The target is an elastic constant C11 of 122 GPa, with a tolerance of 8 GPa. There are 14 crystals that contain rhodium to choose from. We calculate them one at a time, with SevenNet-0 in SevenNet 0.13.0.

The next table shows one known value per candidate. It is the volume per atom, taken from earlier calculations.

| candidate | structure | volume per atom (Å³) |
|---|---|---|
| Ta2CuRh | I4/mmm | 15.6 |
| AlRh | CsCl type | 13.6 |
| Co2RhIr | R-3m | 12.6 |
| TiCo3Rh3W | P-4m2 | 13.2 |
| LiScRhSb | F-43m | 16.8 |
| KInRh | half-Heusler | 26.5 |
| AgRh2Ru | P3m1 | 15.1 |
| Al4NiRhIr2 | P4mm | 13.2 |
| Al5Ni3CuRh | P4mm | 12.6 |
| Al2CoRh | Heusler | 12.7 |
| AlCuRh | half-Heusler | 15.4 |
| Nb2Al5Cu2Rh5 | P4mm | 14.1 |
| NiCuRh | P3m1 | 12.6 |
| NbRh6Mo | P-6m2 | 14.7 |

Here is a useful pattern from earlier results. Among crystals that contain rhodium, the elastic constant C11 is mostly lower when the volume per atom is larger. This guides the search.

1. We start with AgRh2Ru. The calculation gives 298 GPa.
2. The value lies above the target. The next candidate should have a larger volume per atom. KInRh has 26.5 Å³, and it gives 81 GPa.
3. This falls short of the target. Next we look for a smaller volume per atom. We take LiScRhSb, whose volume per atom is 16.8 Å³. It yields 122 GPa.

Here we have found the crystal we were looking for. No more candidates need checking.